# Search of crystals that contain strontium by formation energy

Goal: a formation energy of −2.4246 eV/atom, within 0.1000 eV/atom. Candidates: 14 crystals that contain strontium. Method: PBE in VASP 6.6.1, one candidate per run.

Earlier calculations provide the volume per atom. The table shows it for each candidate.

```
candidate           volume per atom (Å³)
Ba2SrNiP3 (Cmce)                   28.09
SrNb2PbO6 (I-42m)                  13.47
SrCoPtAs2 (P2_1/c)                 18.49
SrSnS3 (P6_3mc)                    26.57
SrGa2Pd2 (I4/mmm)                  20.80
SrNi4Sn2 (I4/mcm)                  17.32
BaSrAl7Ge (P4mm)                   22.98
SrCaZr2O6 (I-42m)                  13.80
Ba2SrTi3O9 (Pmm2)                  13.10
SrHfFe2O6 (R3)                     12.09
SrCaHfBiO6 (F-43m)                 15.27
SrFe2Ge2 (Pmmn)                    18.41
Sr2ZrSnO6 (P4/mbm)                 13.99
SrZrAl2O6 (R32)                    10.53
```

Earlier results for crystals that contain strontium show that a larger volume per atom mostly goes with a higher formation energy. We use this to choose. Sr2ZrSnO6 is calculated first. Its formation energy is −2.7703 eV/atom. Too low. Next is SrCaHfBiO6, whose volume per atom is larger (15.27 Å³). The result is −2.4137 eV/atom. This crystal matches the target. The search ends.